## Finding the right biaxial strain in the (110) plane for a target volume per atom of NiSi2 (fluorite)

For NiSi2 (fluorite), which biaxial strain in the (110) plane brings the volume per atom to 13.791 Å³, give or take 0.020 Å³? We find out by running optPBE-vdW in VASP. In this set of calculations, runs are possible at 0, +0.75, +1.5 and +2.25 % and nowhere in between.

A first run at 0 % comes out at 13.692 Å³. So far the result is too low. We know that stretching a crystal usually gives it more volume. That points us to +0.75 %, and this run gives 13.790 Å³. That is within the tolerance, so the search ends here after two runs.